We look for the biaxial strain in the (0001) plane at which the density of Cd4TeSe2S (P3m1) reaches 5.488 g/cm³, within 0.009 g/cm³, using r2SCAN in VASP. Only the settings -1.5, -0.75, 0, +0.75 and +1.5 % are available for runs.

At +0.75 %, the first result is 5.351 g/cm³. Next comes -0.75 %, chosen because stretching a crystal usually lowers its density and the value so far is too low. This run gives 5.441 g/cm³. A straight line through the last two runs reaches the target at about -1.53 %. The nearest available setting is -1.5 %, which gives 5.488 g/cm³. The target of 5.488 g/cm³ is thus met within the tolerance after three runs.